Among 10 crystals of three elements, we look for one with a minimum direct gap of 7.5 eV within 0.1 eV. G0W0@PBE calculations in ABINIT handle one candidate after the other. Before these calculations, we relax all crystal structures with PBEsol.

Below, we list the mean atomic mass that is already known for each candidate.

```
candidate                  mean atomic mass (u)
Mg3Te2Se (P-6m2)                          67.85
HfSnO4 (Cmmm)                             60.20
ZrTiO4 (P-4m2)                            33.85
MgSiN2 (P3m1)                             20.10
Mg2AsI (P3m1)                             62.61
VFeSb (half-Heusler)                      76.18
KNbO3 (P4mm)                              36.00
HgPbSe2 (P3m1)                           141.43
BAsO4 (I-4)                               24.95
RbNbO3 (cubic perovskite)                 45.27
```

This trend holds for crystals of three elements in earlier results: as the mean atomic mass gets higher, the minimum direct gap mostly gets smaller. It guides which candidate comes next. First, we calculate HgPbSe2 and obtain 0.9 eV. Since the value is too low, we move to a lower mean atomic mass and calculate BAsO4 (24.95 u), which yields 7.5 eV. After two runs, BAsO4 reaches 7.5 eV, within the tolerance.